Matching a target effective hole mass within crystals that contain arsenic

The task is to find, among 10 crystals that contain arsenic, one with an effective hole mass of 0.253 mₑ ± 0.020 mₑ. The candidates are calculated one after another with PBEsol+D3 in SIESTA 5.4.2. Earlier calculations give the following values of minimum direct gap for the candidates.

| candidate | minimum direct gap (eV) |
|---|---|
| Al3AsP2 (Imm2) | 1.46 |
| Al2InAs3 (P3m1) | 0.95 |
| Ca2AsBr (R-3m) | 1.73 |
| Ga3AlAs4 (I-42m) | 0.90 |
| AlIn4AsP4 (Cm) | 0.87 |
| AlGa4As4P (Cm) | 1.08 |
| Al3In2As3P2 (R3m) | 0.97 |
| LiAsI4 (C2/m) | 1.37 |
| Ba4As2O (I4/mmm) | 0.74 |
| In3AsP2 (Imm2) | 0.36 |

For crystals that contain arsenic, earlier results indicate that a larger minimum direct gap mostly goes with a larger effective hole mass. The search uses this relation. We start with Ca2AsBr, which gives 0.538 mₑ. The value is too high. Moving to a smaller minimum direct gap, we calculate LiAsI4, whose minimum direct gap is 1.37 eV, and obtain 0.853 mₑ. With LiAsI4, the value went in the wrong direction. The minimum direct gap evidently does not decide the result on its own, and the search goes on. Since the value exceeds the target, we turn to a crystal with a smaller minimum direct gap, In3AsP2 (0.36 eV). Its result is 0.072 mₑ. A linear estimate places the target near a minimum direct gap of 0.59 eV. The next candidate is Ba4As2O (0.74 eV), the closest of those remaining, with a result of 0.261 mₑ. This matches the target of 0.253 mₑ within the tolerance. The crystal sought has been found.